At what biaxial strain in the (010) plane does the density of Ni4Si3Ge (Pm) equal 6.461 g/cm³ to within 0.006 g/cm³? This is determined by PBE calculations in VASP. Calculations are available only at the following settings: -2.25, -1.5, -0.75 and 0 %.

The search begins at 0 %, where the value obtained is 6.449 g/cm³. The current result is too low, and stretching a crystal usually lowers its density. The search therefore moves to −1.5 %. Result: 6.513 g/cm³.

The target lies between the results at −1.5 % and 0 %, so the next run is at −0.75 %, between the two. It gives 6.481 g/cm³. No available setting meets the tolerance. The target 6.461 g/cm³ lies between the results for −0.75 % and 0 %, which are neighbouring settings, but neither result is close enough. The closer of the two is 0 %, with 6.449 g/cm³. Linear interpolation between the two results reaches the target at about −0.28 %.